### Which pressure yields the wanted density for Si5GeC4 (P3m1)

Runs with r2SCAN in the unnamed plane-wave code search for the pressure that brings the density of Si5GeC4 (P3m1) to 3.93 g/cm³, within 0.03 g/cm³. Runs are possible only at 0, 8, 12 and 16 GPa.

Starting at 0 GPa yields 3.34 g/cm³.

The value so far is too low. Since pressure raises the density, the next setting is 12 GPa. It gives 3.91 g/cm³.

Close enough to 3.93 g/cm³. The search stops after two runs.